Finding the share of Na replaced by Li that gives Na (bcc) the lattice parameter a we want

At what share of Na replaced by Li does the lattice parameter a of Na (bcc) reach 3.5378 Å, to within 0.0400 Å? In this example we answer that question with PET-OMat-S calculations in UPET. Runs are possible at 0, 37.5, 87.5 and 100 %, and at no other settings in between or beyond these.

A first run at 100 % returns 3.4286 Å. Because the first run was already at an extreme setting and came out too low, only settings in the other direction remain. We therefore move to 87.5 %, which gives 3.5359 Å. This is near enough to 3.5378 Å, so we stop after two runs.